I searched for the pressure that gives ZnO (zinc blende) a band gap of 2.606 eV, accepting a deviation of 0.010 eV. All runs used HSE06@PBE with GPAW. Before these calculations, the structures were relaxed with a different method, PBEsol. Runs are possible at 0, 5, 10 and 15 GPa and at no other settings.

At 5 GPa, the calculation gives 2.542 eV. That is too low, and a single run does not show which way to go, so the next run was at 0 GPa. It gave 2.459 eV. A straight line through the last two runs reaches the target at about 8.9 GPa. The nearest available setting is 10 GPa, which gave 2.610 eV. This agrees with 2.606 eV within the tolerance, so no further runs are needed.

The full set of runs, in the order in which they were carried out, is given below.

| pressure (GPa) | band gap (eV) |
|---|---|
| 5 | 2.542 |
| 0 | 2.459 |
| 10 | 2.610 |